This search aims to find the biaxial strain in the (0001) plane at which Hf2V (P-3m1) attains a density of 11.19 g/cm³, to within 0.03 g/cm³, using PBE calculations in VASP 6.6.1. Because the runs could be performed only at -2, -1, 0, +1 and +2 %, the search for the wanted value is restricted to these settings.

The search opens with a run at −2 %, which gives 11.74 g/cm³. The value so far was too high. Because stretching a crystal usually lowers its density, the next run used −1 %, which gave 11.60 g/cm³.

A linear estimate from the last two runs points to about +1.9 %, so we run at +2 %, the closest available setting, and obtain 11.21 g/cm³. This lies within the tolerance, so the search ends here.